Calculations with PBE in VASP are used to find a suitable biaxial strain in the (0001) plane for Li2TaNbO6 (R3). The target is an in-plane stress of −4.88 GPa. The tolerance is 0.40 GPa. Only the settings -2, -1, +1 and +2 % are available for runs.

A first calculation is made at +2 %. It returns 3.97 GPa. The current value is too high. It is known that more stretching needs more tensile stress. The search therefore moves to −1 %, which gives −2.28 GPa. A linear estimate from the last two runs puts the target near −2.2 %. The closest setting that can be used is −2 %. It gives −4.74 GPa. The result matches the target of −4.88 GPa within the tolerance. No further runs are needed.